# Pressure as a control on the band gap of KLaZr2O6 (P4/mmm)

Using PBE0@PBE in GPAW, we look for the pressure that brings the band gap of KLaZr2O6 (P4/mmm) to 5.61 eV, within 0.01 eV. Before these calculations, we relax the crystal structures with PBEsol. The answer has to come from a fixed set of settings, because runs are possible only at 0, 2.5, 5 and 10 GPa.

We start with 5 GPa and obtain 5.66 eV. Too high. With only one run we lack a direction, so we calculate at 2.5 GPa and find 5.64 eV.

A linear estimate from the last two runs points to about −1.2 GPa. We run at 0 GPa, the closest setting we have, and get 5.61 eV. This result meets the target within the tolerance, and the search ends.